Finding a crystal with the right formation energy among crystals of space group P4/mmm

Which of these 8 crystals of space group P4/mmm has a formation energy of −0.7371 eV/atom? We accept anything within 0.1000 eV/atom and check candidates one by one with PBEsol calculations in Quantum ESPRESSO.

Here is the mean nearest-neighbour distance for each candidate, known from earlier calculations:

<table>
<tr><th>candidate</th><th>mean nearest-neighbour distance (Å)</th></tr>
<tr><td>La2HfNiO6</td><td>2.10</td></tr>
<tr><td>SrFeCO2</td><td>2.05</td></tr>
<tr><td>HfAlPd2</td><td>2.68</td></tr>
<tr><td>InPt2Ir</td><td>2.77</td></tr>
<tr><td>Al4Ni3Pt</td><td>2.51</td></tr>
<tr><td>FeNi</td><td>2.47</td></tr>
<tr><td>Ba3ZrSn2O9</td><td>2.24</td></tr>
<tr><td>ZrMoSiGe</td><td>2.67</td></tr>
</table>

Among crystals of space group P4/mmm, earlier results show that a larger mean nearest-neighbour distance mostly comes with a higher formation energy. This guides which candidate we try next. The first candidate is Ba3ZrSn2O9, which gives −2.6734 eV/atom. As the result falls short of the target, InPt2Ir, with a larger mean nearest-neighbour distance of 2.77 Å, is calculated next and gives −0.1716 eV/atom. A straight line through the two latest results crosses the target at a mean nearest-neighbour distance of about 2.65 Å. So we pick ZrMoSiGe, with 2.67 Å, and get −0.3789 eV/atom. Linearly, the last two results point to a mean nearest-neighbour distance near 2.50 Å. The closest candidate still open is Al4Ni3Pt at 2.51 Å, which gives −0.7207 eV/atom. This is the one, so we stop the search here.